Question: which of 16 crystals of space group I4/mmm that contain nitrogen has a density of 7.97 g/cm³, within 0.30 g/cm³? The density is calculated with SevenNet-0 in SevenNet, one candidate at a time. The mean atomic mass of each candidate is already known:

| candidate | mean atomic mass (u) |
|---|---|
| Hf2TiN3 | 74.5 |
| Nb4N3 | 59.1 |
| Hf2Ti3N5 | 57.1 |
| Zr2HfN3 | 67.2 |
| Y2Sc2InN5 | 45.3 |
| Sr2TiN2F2 | 41.3 |
| Hf4CN2 | 107.7 |
| AlIn4N5 | 55.6 |
| YInN2 | 57.9 |
| Zr4TiC2N3 | 47.9 |
| Sc3Al2N5 | 25.9 |
| Y4AlN5 | 45.3 |
| Ti2Ta2P3N | 70.6 |
| Zr2N2O | 45.3 |
| Zr3Hf2N5 | 70.1 |
| Ti4CN2 | 33.1 |

Since earlier results for crystals of space group I4/mmm that contain nitrogen mostly pair a higher mean atomic mass with a higher density, the search is guided by the mean atomic mass.

1. First candidate: Ti4CN2, with 4.98 g/cm³.
2. To raise the result, the next crystal has a higher mean atomic mass: AlIn4N5, 55.6 u, giving 7.49 g/cm³.
3. By a straight line through the last two points, the target lies near a mean atomic mass of 59.9 u. Nb4N3, with 59.1 u, comes closest and gives 8.04 g/cm³.

Nb4N3 meets the target of 7.97 g/cm³ with 8.04 g/cm³, after three runs.